### Searching among crystals of space group I4_1/amd for a given band gap

Our search covers 14 crystals of space group I4_1/amd. The target is a band gap of 2.2 eV with a tolerance of 0.2 eV. Each step is one calculation with r2SCAN+D3(BJ) in the unnamed code.

The table below gives the mean atomic mass of each candidate, which is known in advance.

| candidate | mean atomic mass (u) |
|---|---|
| NbBO4 | 27.95 |
| HfSiO4 | 45.10 |
| AuBr | 138.44 |
| HfSiSe4 | 87.08 |
| ZrSiO4 | 30.55 |
| HfSiS4 | 55.80 |
| MoB | 53.38 |
| HfGeO4 | 52.52 |
| NaBiS2 | 74.02 |
| BSbO4 | 32.76 |
| TiO2 | 26.62 |
| BaCu2O2 | 59.28 |
| ZrO2 | 41.07 |
| HfO2 | 70.16 |

Among crystals of space group I4_1/amd, a higher mean atomic mass has mostly gone with a smaller band gap in earlier results. This helps us decide which candidate to try.

We start the search with NaBiS2 and obtain 1.0 eV.

We are below the target, so the next crystal should have a lower mean atomic mass. HfSiS4 fits, with 55.80 u, and gives 2.1 eV.

The result lies within the tolerance, so we have found the crystal we wanted after two runs.